Matching a required density of states near the Fermi level within a set of crystals of space group R3m

Among 15 crystals of space group R3m, I look for a density of states near the Fermi level of 1.6 states/eV per atom within 0.1 states/eV per atom. Each candidate is calculated in turn with PW91 in SIESTA. For the crystal structures, I relied on a prior relaxation performed with PBE. Each candidate's mean atomic mass is known in advance, as listed in the following table.

| candidate | mean atomic mass (u) |
|---|---|
| VWPC | 69 |
| TiVMoC2 | 44 |
| ZrTi2MoN4 | 42 |
| Hf2Mo2C3 | 84 |
| Si2GeC | 35 |
| NiCu2Ru | 72 |
| VWAsC | 80 |
| Hf4TiCN4 | 83 |
| Ni2Pd2Pt3 | 131 |
| Co3Ni2Pd2 | 72 |
| ZrHfCN | 74 |
| TaVMoC2 | 70 |
| VWCO | 66 |
| VWCN | 65 |
| NiAg2Ru | 94 |

Among crystals of space group R3m, a higher mean atomic mass has mostly gone with a higher density of states near the Fermi level in earlier results, and I rely on this to choose among the candidates. VWAsC is calculated first and gives 0.6 states/eV per atom. The result falls short of the target. I therefore choose Ni2Pd2Pt3, whose mean atomic mass is higher at 131 u, and obtain 1.7 states/eV per atom. The value agrees with 1.6 states/eV per atom within the tolerance, so this crystal is the answer to the search.